For Nb3Sn (Pm-3n), the biaxial strain in the (001) plane is sought at which the volume per atom equals 18.92 Å³ to within 0.01 Å³. The runs were made in the unnamed code with r2SCAN. Calculations can be carried out only at the following settings: 0, +0.5, +1 and +1.5 %.

A first run was made at 0 %, giving 18.66 Å³. The value obtained so far is too low. Since stretching a crystal usually gives it more volume, the next run is made with +1 %, which gives 18.79 Å³. The direction of the last step was correct, but it did not go far enough. At +1.5 %, further on, 18.92 Å³ was obtained. The tolerance is met, so the search is ended here.